# How to pick, from crystals that contain nickel, a crystal with a given density of states near the Fermi level

Our question is which of 13 crystals that contain nickel has a density of states near the Fermi level of 0.318 states/eV per atom, allowing a tolerance of 0.030 states/eV per atom. We calculate the density of states near the Fermi level with vdW-DF-cx in SIESTA, one candidate after another. For these calculations we started from crystal structures that had been relaxed with PBE.

We already know the mean atomic mass for all candidates, and it is listed below.

| candidate | structure | mean atomic mass (u) |
|---|---|---|
| Co2NiW3 | P-3m1 | 121 |
| Al5Ni2Cu2Ir | Cm | 57 |
| ZrHfNi6B | P4mm | 70 |
| CoNiPt | Imm2 | 104 |
| Mn3Co2Ni | P-3m1 | 57 |
| Ni2Pd | P-3m1 | 75 |
| Co2NiSi6 | Immm | 38 |
| Ni2SiGe | Pmm2 | 55 |
| NiSi | P2_13 | 43 |
| FeNi | P2/m | 57 |
| LaNiC2 | Amm2 | 55 |
| FeNiC2O6 | R-3 | 23 |
| Ni4Si3Ge | R3 | 49 |

A helpful pattern comes from earlier results for crystals that contain nickel: when the mean atomic mass is higher, the density of states near the Fermi level is mostly higher too. We use this to decide where to look. To get started, we calculate LaNiC2 and obtain 0.528 states/eV per atom. To bring the value down toward the target, we pick a crystal with a lower mean atomic mass, namely NiSi with 43 u. It yields 0.341 states/eV per atom. Since this result falls within the tolerance, we have found the crystal that matches 0.318 states/eV per atom, after two runs.